This search looks for the share of P replaced by As that brings the Young's modulus of SnP (rock salt) to 97.57 GPa, to within 0.60 GPa, using PBE calculations in the unnamed plane-wave code. Runs are available only at the following settings: 0, 25, 50, 75 and 100 %.

A first calculation at 50 % gives 91.27 GPa. Too low, but a single run cannot show which way to move. The second run, at 0 %, yields 97.68 GPa. This is within the tolerance of the target, and the search ends after two runs. Interpolation between the runs places the exact value of 97.57 GPa at about 0.9 %.